## Selecting from crystals of space group P4_2nm by volume per atom

Task: among 11 crystals of space group P4_2nm, find one whose volume per atom is 16.6 Å³, within 0.3 Å³. Candidates are computed one after another. We use PBE in VASP 6.6.1. For every candidate, the mean atomic mass is already known. It is listed below.

```
candidate  mean atomic mass (u)
TiTaAlO6                     39
MgTaNbO6                     44
MnO2                         29
ScTiTaO6                     41
CrO2                         28
TiO2                         27
VO2                          28
VMn4Si2                      47
TmCr4Sb2                     89
TiTaGaO6                     44
ScCr4Sb2                     71
```

For crystals of space group P4_2nm, mean atomic masses and volumes per atom mostly rise together in earlier results. So a higher mean atomic mass points to a larger volume per atom. The choice follows this rule.

First candidate: VO2, with a volume per atom of 10.0 Å³. The result lies below the target. So we move to a higher mean atomic mass. ScCr4Sb2, with 71 u, gives 16.8 Å³. This crystal fits. The search is complete after two runs.